We search for the biaxial strain in the (001) plane at which the mean nearest-neighbour distance of AlNi (CsCl type) reaches 2.4962 Å within 0.0005 Å, using MACE-MPA-0 calculations in MACE 0.3.16. The available settings are limited to -1, -0.5, 0, +0.5 and +1 %.

The first run, at 0 %, gives 2.4982 Å.

So far the result is too high. From physics, stretching a crystal usually moves its atoms apart. This points to -1 %, and the run gives 2.4942 Å.

A straight line through the last two runs reaches the target at about -0.50 %. The nearest available setting is -0.5 %, which gives 2.4959 Å.

This value is within the tolerance, which ends the search.